Question: at which share of K replaced by Cs does the density of KTlO (C2/m) reach 6.8 g/cm³, within 0.1 g/cm³? Calculations with r2SCAN in the unnamed code are used to answer it. Only the following settings can be checked: 0, 25, 50, 75 and 100 %.

A first calculation at 50 % returns 6.4 g/cm³. That is too low, and one run does not show which way to go. A second run at 75 % gives 6.6 g/cm³. The trend is right but the step was too small, so 100 % was tried next, giving 6.8 g/cm³. The result meets the target (6.8 g/cm³) within tolerance. Search complete.